Which of 11 crystals of three elements has a mean nearest-neighbour distance of 2.21 Å, within 0.05 Å? We calculate the mean nearest-neighbour distance for one candidate at a time with PET-OMat-S in UPET. The mean atomic mass of each candidate is already known and is listed below.

```
candidate           mean atomic mass (u)
ZrTiO4 (Pnc2)                         34
HfTiC (Cmmm)                          79
YNiPt4 (Cmmm)                        155
Ga2Pt9Sn (P-3m1)                     168
CaAgPt4 (Cmmm)                       155
Ti4AlN3 (P6_3/mmc)                    33
ScGaN2 (Pmn2_1)                       36
RbKBa6 (P-6m2)                       119
Al2CoCu (R3m)                         44
In5As4N (R3m)                         89
Cs3SbBr6 (Fm-3m)                     100
```

Among crystals of three elements, a higher mean atomic mass has mostly gone together with a larger mean nearest-neighbour distance in earlier results. This helps us decide which candidate to try. We start with Cs3SbBr6, which gives 3.20 Å. That is too high, so next comes a crystal with a lower mean atomic mass: Ti4AlN3, whose mean atomic mass is 33 u. It gives 2.19 Å. This crystal meets the target of 2.21 Å within the tolerance, which ends the search after two runs.